Our task is to find, among 14 crystals of space group P3m1 that contain tin, a crystal whose elastic constant C12 equals 87.72 GPa within 5.00 GPa. Calculations with MACE-MPA-0 in MACE are carried out for one candidate at a time. For each candidate, the mean nearest-neighbour distance has already been calculated. The table gives these values.

```
candidate,mean nearest-neighbour distance (Å)
SrCdSnH2,2.06
Ge5Sn7,2.66
Zn2SnS3,2.41
MgSnPbTe3,3.12
Mg4SiSn3N8,1.96
ZnCd2SnO4,2.15
Ti2SnCN2,2.19
Cu2Au4Pd3Sn3,2.62
MgSnPbS3,2.81
MgSnPbSe3,2.93
Si3Ge2Sn2C3,2.09
NiAuSnBi,2.69
V7GeSnC7,2.00
Hf2SnPb3O9,2.14
```

For crystals of space group P3m1 that contain tin, earlier results indicate that the elastic constant C12 is mostly lower where the mean nearest-neighbour distance is larger. The choice of candidate is guided accordingly.

The search starts at Ti2SnCN2, whose calculated elastic constant C12 is 163.66 GPa.

Too high a value calls for a larger mean nearest-neighbour distance. The next candidate is MgSnPbS3, at 2.81 Å, and it yields 37.36 GPa.

Joining the last two results by a straight line, we expect the target at a mean nearest-neighbour distance of roughly 2.56 Å. Among the candidates left, Cu2Au4Pd3Sn3 (2.62 Å) is nearest, and its result is 85.42 GPa.

The result matches the target of 87.72 GPa within the tolerance, so this is the crystal we were looking for.